For Mg2ZnCdS4 (I-42m), the question is which biaxial strain in the (001) plane brings the band gap to 3.296 eV within 0.004 eV. Calculations with HSE06@PBE in GPAW were used to find out. The crystal structures had already been relaxed with PBE before these calculations were done. For this part of the report, the only settings that could be modelled were -2.4, -1.2, 0, +1.2 and +2.4 %.

The first run, at 0 %, gives 3.278 eV. Since this is too low and a single run gives no direction, a second run followed at −2.4 %, giving 3.302 eV. With the target between the results for −2.4 % and 0 %, a run at −1.2 % was the obvious next step. It gives 3.293 eV. The result is within the tolerance of the target, so the search finished after three runs.